We calculate the Young's modulus of 13 crystals that contain niobium one by one with PET-MAD-S 1.6 in UPET until one reaches 439.9 GPa within 10.0 GPa.

Previous calculations already determine the formation energy for every candidate, which the table summarises.

| candidate | formation energy (eV/atom) |
|---|---|
| Nb2W3Mo (P3m1) | −0.0398 |
| TaNbN (P31m) | −1.0546 |
| Nb2BP (P6_3/mmc) | −0.9688 |
| Nb2V3C5 (I4/mmm) | −0.5739 |
| Ta2NbSiC4 (P3m1) | −0.1079 |
| Zr2NbSiN2 (Cm) | −0.9282 |
| ZrNbGe4 (F222) | −0.4349 |
| NbAuGeC (R3m) | 0.2144 |
| NbVSiGe (Pmmm) | −0.1505 |
| NbGaS4 (R-3m) | −0.5190 |
| Ti2NbRu4W (Pmmm) | −0.4334 |
| Ta4NbMoC6 (Cm) | −0.5977 |
| Ta5NbN6 (P-62m) | −1.3069 |

Earlier results establish a rule that holds for crystals that contain niobium: as the formation energy rises, the Young's modulus mostly falls. This rule steers the search.

Our first calculation, for Ti2NbRu4W, gives a Young's modulus of 191.5 GPa.

The value falls short of the target, so we move to Ta5NbN6, whose formation energy of −1.3069 eV/atom is lower. It gives 442.7 GPa.

This crystal meets the target of 439.9 GPa, and the search stops.